The question is which of 13 crystals of space group Pm-3m has a maximum zone-centre phonon frequency without LO shift within 20 cm⁻¹ of 303 cm⁻¹. r2SCAN calculations in VASP are done for one candidate at a time. The following table gives the volume per atom of every candidate. These values come from earlier calculations.

```
candidate  volume per atom (Å³)
SrB6                      10.52
Pb4Se3S                   28.86
Mn3RhN                    10.34
Ni4N                      10.10
Mg3ZnS4                   17.19
Y3InN                     22.25
GaCd3N                    19.40
Cr3GaO                    11.08
Ba3BiN                    34.07
Sr3BiN                    28.61
Ca3PN                     20.91
Ba3SbN                    33.47
Ca3BiN                    23.46
```

Among crystals of space group Pm-3m, a larger volume per atom has mostly gone together with a lower maximum zone-centre phonon frequency without LO shift in earlier results, and the choice was made accordingly. The first candidate is Ba3BiN, with a maximum zone-centre phonon frequency without LO shift of 109 cm⁻¹. The value is below the target, and Sr3BiN, with a smaller volume per atom of 28.61 Å³, is tried next. It gives 240 cm⁻¹. A straight line through the last two results puts the target at a volume per atom of about 25.98 Å³. Of the candidates left, Ca3BiN comes nearest, with 23.46 Å³, and it gives 310 cm⁻¹. With this result the search is complete: this crystal is the one required.